We search 10 crystals of the CsCl type for a maximum zone-centre phonon frequency without LO shift of 84.05 cm⁻¹, within 8.00 cm⁻¹. Each candidate is calculated in turn with MACE-MPA-0 in MACE. For each candidate, the mean atomic mass is known in advance. The values are:

| candidate | mean atomic mass (u) |
|---|---|
| AlAg | 67.43 |
| LuCd | 143.69 |
| MgMo | 60.13 |
| FeCo | 57.39 |
| NbPt | 143.99 |
| MgTa | 102.63 |
| ZrCo | 75.08 |
| ZnNi | 62.04 |
| TiAu | 122.42 |
| MnPd | 80.68 |

For crystals of the CsCl type, a higher mean atomic mass mostly goes with a lower maximum zone-centre phonon frequency without LO shift. The choice of candidate follows this.

1. The search begins with MgTa. The calculated maximum zone-centre phonon frequency without LO shift is 286.55 cm⁻¹.
2. This is too high. A crystal with a higher mean atomic mass is next: NbPt, with 143.99 u. It gives 24.95 cm⁻¹.
3. The linear estimate for the mean atomic mass is about 134.65 u. LuCd comes closest among the remaining candidates, at 143.69 u. Result: 84.37 cm⁻¹.

This is the crystal sought. The search ends after three runs.